**Searching among crystals that contain tin for a target transverse speed of sound**

The task is to find, among 14 crystals that contain tin, one whose transverse speed of sound is 2.609 km/s to within 0.090 km/s. Each candidate is calculated in turn with PET-OMAD-S in UPET 0.3.1. Before starting, it helps to look at what is already known. The mean nearest-neighbour distance of each candidate has been calculated before and is given below.

| candidate | mean nearest-neighbour distance (Å) |
|---|---|
| Pd6SnPb (Fm-3m) | 2.83 |
| Si9Sn (Imm2) | 2.37 |
| Si2Ge2SnC (I-4m2) | 2.24 |
| Mg8Si3Sn (Pm-3m) | 2.77 |
| InAg6Sn (P4/mmm) | 2.93 |
| SiGe7Sn4 (P3m1) | 2.54 |
| SnS (rock salt) | 2.87 |
| Si2Ge3Sn (Pmn2_1) | 2.42 |
| Sn3P4 (P6_3/m) | 2.52 |
| Si2Ge3Sn (Cmc2_1) | 2.43 |
| LuZnSn (half-Heusler) | 2.80 |
| SnS2 (Fd-3m) | 2.57 |
| NbSnC2 (P-3m1) | 2.12 |
| BeAg2SnSe4 (I-42m) | 2.38 |

Among crystals that contain tin, a larger mean nearest-neighbour distance has mostly gone with a lower transverse speed of sound in earlier results. This tells us where to look first.

The search starts at Si9Sn, and the transverse speed of sound we obtain is 3.845 km/s.

To bring the result down, we pick a crystal with a larger mean nearest-neighbour distance, namely LuZnSn at 2.80 Å. The calculation gives 1.326 km/s.

From the last two results, a straight line suggests a mean nearest-neighbour distance of roughly 2.58 Å. Among the candidates still open, SnS2 is closest with 2.57 Å. It gives 2.577 km/s.

That is within the tolerance, so this crystal is the one we wanted.